Task: tune the pressure until ZrGeO4 (I4_1/a) has a band gap of 4.09 eV, within 0.01 eV. All runs are LDA in CP2K 2026.2. All geometries had been relaxed with PBEsol before this step. The available settings are limited to 0, 5, 10 and 15 GPa, and the answer must be sought among these.

Run 1 at 0 GPa gives 3.80 eV. Since the first run already used an extreme setting and its value was too low, the search can only move one way. 10 GPa is next and gives 4.01 eV. Drawing a straight line through the last two points puts the target near 13.8 GPa. So next is 15 GPa: 4.09 eV. That is within the tolerance, so the search stops here after three runs.